A target band gap of 0.5 eV for YAl3Ga2N6 (P3m1), within 0.1 eV, is approached by varying the biaxial strain in the (0001) plane, with each run computed using SCAN in VASP 6.6.1. All calculations were carried out on structures previously relaxed with PBEsol. Only the settings -3.6, -2.4, -1.2 and 0 % were accessible to the calculations.

An initial run at −3.6 % yields 0.2 eV. The value from the first run at an extreme setting was found to be too low, which left settings on one side only. −2.4 % was taken next and gave 0.6 eV. The target of 0.5 eV is thus met within the tolerance, and no further runs were required. If the runs are interpolated, exactly 0.5 eV is reached at about −2.70 %.